### Which of the films that contain oxygen has the required electron affinity

Using VASP 6.6.1 at the LDA level, we looked for a crystal among 14 films that contain oxygen whose electron affinity is 2.750 eV, within 0.200 eV, one calculation at a time.

Earlier calculations give the band gap of each candidate:

```
candidate         crystal structure                    film  band gap (eV)
MgZn2O3(11-20)                 P3m1                   6.4 Å          1.843
Ta2O5(010)                     Cmmm                   6.5 Å          1.860
ScInO3(0001)                    R-3                   9.5 Å          3.016
CO2(100)                   P4_12_12                   9.9 Å          4.337
Al2O3(100)                     C2/m                  11.4 Å          4.515
Na2SO4(010)                    Fddd                   9.5 Å          4.718
YAlO3(11-20)                   P3m1                   8.3 Å          2.341
Li2NbBiO6(11-20)                R-3                   7.7 Å          1.080
ScInCu2O4(11-20)              P-3m1                   6.4 Å          0.662
Si5Se2O8(001)                     –  9 Å, Se at the surface          2.187
LiAsO3(11-20)                   R-3                   7.2 Å          2.827
TiSiO4(010)                    Cmmm                  15.6 Å          0.801
Mg3ZnO4(11-20)                 P3m1                   6.4 Å          2.369
ScZnAlO4(11-20)                 R3m                   8.0 Å          3.128
```

Going by earlier results for films that contain oxygen, candidates with a larger band gap should mostly have a smaller electron affinity, so the choice is made on that basis.

The search starts with LiAsO3(11-20), giving 5.049 eV. The value is too high, so the next candidate, Al2O3(100), has a larger band gap (4.515 eV). It yields 2.671 eV. This is the crystal sought, so the search ends here.